### A target density among crystals that contain oxygen

Calculations with r2SCAN in VASP are run on 13 crystals that contain oxygen in turn. The aim is a density of 7.46 g/cm³. The tolerance is 0.10 g/cm³. For all candidates, the mean atomic mass is known in advance. It is listed in the following table.

| candidate | mean atomic mass (u) |
|---|---|
| PtSO (P4/nmm) | 81.05 |
| SiSn3O8 (C2) | 42.68 |
| CsLiTeO4 (I-4) | 47.35 |
| Ba2LaVCu2O8 (P4/mmm) | 51.40 |
| Ca3ZnO4 (R-3m) | 31.20 |
| BaSrAgSbO6 (I-4) | 55.06 |
| NaNO2 (Imm2) | 17.25 |
| ZnO (R3m) | 40.69 |
| ZnCuO2 (I4_1/amd) | 40.23 |
| K2ZrMoO6 (P4/mmm) | 36.14 |
| YTaO4 (P2/c) | 55.64 |
| LaGeNO2 (Pmma) | 51.51 |
| Al2CdSO3 (R-3m) | 35.20 |

Earlier results cover crystals that contain oxygen. They show that a higher mean atomic mass mostly comes with a higher density. The workflow uses this to pick candidates.

Candidate one is K2ZrMoO6. It yields 4.51 g/cm³. The value falls short of the target. A crystal with a higher mean atomic mass is chosen next: YTaO4, at 55.64 u. It gives 7.51 g/cm³. This is the crystal the search was looking for. It was found after two runs.